To find the pressure at which BaCaHfTiO6 (I-4) has a lattice parameter a of 5.5242 Å (within 0.0050 Å), I ran a series of LDA calculations with VASP. The calculations can only be done at 0, 2.5, 5, 7.5 and 10 GPa, not at values in between.

The search begins at 5 GPa, which gives 5.4975 Å. Because pressure usually shortens the lattice parameters, a result that is too low points toward 0 GPa. Running that setting gives 5.5526 Å. A linear estimate from the last two results points to roughly 2.6 GPa. Running at 2.5 GPa, the nearest setting to that, gives 5.5243 Å. The result is within the tolerance, which ends the search after three runs.